The task was to find, by calculation with PBEsol in VASP, the pressure at which Mg2FeH6 (Fm-3m) has a minimum optical phonon frequency of 248.28 cm⁻¹ within 4.00 cm⁻¹. Keep in mind that we can run it at 0, 5, 10 and 20 GPa, and at no other setting.

The first run, at 0 GPa, gave 222.07 cm⁻¹.

Next comes 10 GPa, with a result of 269.85 cm⁻¹. The reason for this choice is that the first run, at an end of the available settings, gave a value that was too low, which leaves only one side open.

The linear estimate from the two latest runs is about 5.5 GPa. At 5 GPa, the nearest setting available, the result was 248.18 cm⁻¹.

That meets the target within the tolerance, so there was no need to go further. In all, the search used three runs.